Mean nearest-neighbour distance of HfNb2CN2 (P3m1) and the biaxial strain in the (11-20) plane required for a given value

The mean nearest-neighbour distance of HfNb2CN2 (P3m1) is to be brought to 2.198 Å, within 0.002 Å, by adjusting the biaxial strain in the (11-20) plane. Each run is a PET-OMat-S calculation in UPET. Calculations are available at the following settings only: -2, -1, 0, +1 and +2 %.

Starting at -1 %, one obtains 2.220 Å.

The last value was too high, and stretching a crystal usually moves its atoms apart. Accordingly, -2 % is tried next and yields 2.198 Å.

This falls within the tolerance of the target, so the search ends.